**Setting the thickness of a film with (11-20) faces for a given density of states near the Fermi level of ZrHfCN (P3m1)**

It is to be determined at which thickness of a film with (11-20) faces a density of states near the Fermi level of 0.503 states/eV per atom ± 0.006 states/eV per atom is obtained for ZrHfCN (P3m1). PBE calculations are run in VASP 6.6.1 for this. Only the settings 4.8, 6.4, 8 and 9.6 Å can be used for the runs.

The search is started at 9.6 Å, where 0.445 states/eV per atom results.

Too low a value was returned by the first run, made at an extreme setting. This left settings on a single side, of which 8 Å was taken next. It gave 0.506 states/eV per atom. This result is accepted, as it falls within the tolerance of the target. The search required two runs.